Which of 10 crystals that contain gallium reaches an effective hole mass of 0.23 mₑ, within 0.03 mₑ? To answer this, I computed the effective hole mass of one candidate at a time with PBE in PySCF 2.15.1. The structures used here had been relaxed with PBEsol in advance.

Earlier calculations provide the band gap for each of the candidates. These values are collected in the table below.

| candidate | structure | band gap (eV) |
|---|---|---|
| Sc2AlGaN4 | P3m1 | 2.6 |
| Ga2AsP | P3m1 | 0.9 |
| GaInAsP | Pmm2 | 0.3 |
| GaP | zinc blende | 1.6 |
| Ga3AlN4 | Pm | 2.4 |
| ZnAlGaSe4 | I-4 | 2.0 |
| AlGaIn2As2P2 | Pmm2 | 0.7 |
| GaN | zinc blende | 1.7 |
| ScAl2GaN4 | P3m1 | 3.0 |
| ScAlGaN3 | P3m1 | 1.4 |

The choice of candidates was guided by earlier results for crystals that contain gallium, in which a larger band gap was mostly accompanied by a larger effective hole mass.

The search opened with GaN, which yielded 0.35 mₑ. Since the result is above the target, the next candidate was GaP, with a smaller band gap of 1.6 eV. This gave 0.21 mₑ. This agrees with 0.23 mₑ within the tolerance, so no further candidates needed to be examined.